For SnS2 (CdI2 type), we want the pressure at which its electronic permittivity equals 8.742 within 0.100. Runs with PBE+D3(BJ) in VASP settle this. Only the settings 0, 1.5, 3, 4.5 and 6 GPa were available for the calculations.

The first run, at 4.5 GPa, gives 9.873. The value is above the target. With only one run we cannot tell which direction helps, so we try 3 GPa as well, which gives 9.389. A linear estimate from the last two runs puts the target near 1.0 GPa, so we run at 1.5 GPa, the closest setting available, and get 8.803. The result is within the tolerance, so the search is complete after three runs in total.